**Finding the pressure that gives WMoSe2S2 (P-6m2) a set minimum optical phonon frequency**

The task was to find the pressure that brought the minimum optical phonon frequency of WMoSe2S2 (P-6m2) to 44.5 cm⁻¹, within 1.0 cm⁻¹. Calculations were done with PBE+D3(BJ) in GPAW. The search was limited to the settings for which runs were possible, namely 0, 2, 4, 6 and 8 GPa.

The search began at 8 GPa, with a result of 52.7 cm⁻¹.

Because the first run, at an extreme setting, already gave a value that was too high, the search could only move in one direction. 6 GPa came next and gave 48.6 cm⁻¹.

From a straight line through the last two points, the target lay at about 4.0 GPa. The run at 4 GPa, the nearest setting, gave 44.3 cm⁻¹.

That result lay close enough to the target of 44.5 cm⁻¹, so no further runs were made.